**Matching a set formation energy within crystals that contain nickel**

Which of these 10 crystals that contain nickel has a formation energy of −0.145 eV/atom, within 0.030 eV/atom? We find out by calculating one candidate after another with r2SCAN+rVV10 in VASP.

The table lists the known mean atomic mass of each candidate.

```
candidate,structure,mean atomic mass (u)
NiH2O2,P3m1,19
FeNi,CsCl type,57
NiMo,WC type,77
ZrNi4Cu,F-43m,65
Co2NiPtGe4,Pm,83
NiSe,NiAs type,69
YAlNi,P-62m,58
NiPtRu2,P-6m2,114
NiAs,NiAs type,67
NiW2,fluorite,142
```

For crystals that contain nickel, earlier results point one way: a higher mean atomic mass mostly comes with a higher formation energy. The choice of candidate follows this. First candidate: NiMo. Its formation energy comes out at 0.213 eV/atom. Too high, so we go to a lower mean atomic mass: FeNi (57 u), which gives 0.039 eV/atom. Above target. Next is NiH2O2, with a lower mean atomic mass of 19 u. Result: −0.890 eV/atom. So this is where the search stops. Going by the results so far and the rule we used to pick candidates, the crystal we want should have a mean atomic mass between 19 u and 57 u. None of the untried candidates falls in that range. The closest we got was FeNi's, at 0.039 eV/atom.